Finding the biaxial strain in the (0001) plane at which Ti5C2N3 (R-3m) reaches a target in-plane stress

The aim of this part is to find the biaxial strain in the (0001) plane at which the in-plane stress of Ti5C2N3 (R-3m) reaches 5.4 GPa, to within 1.0 GPa, using MACE-MPA-0 calculations in MACE. Only the settings -2, -1, +1 and +2 % were available for the runs.

At +2 %, the first calculation gives 10.0 GPa. Physics gives a clear hint here: more stretching needs more tensile stress. With the value too high, the next setting to try was -1 %, and it produced -5.5 GPa. A linear estimate from the last two runs puts the target near +1.1 %, so I chose the nearest available setting, +1 %, where the result is 5.2 GPa. This value is sufficiently close to the target, and so no further runs were needed.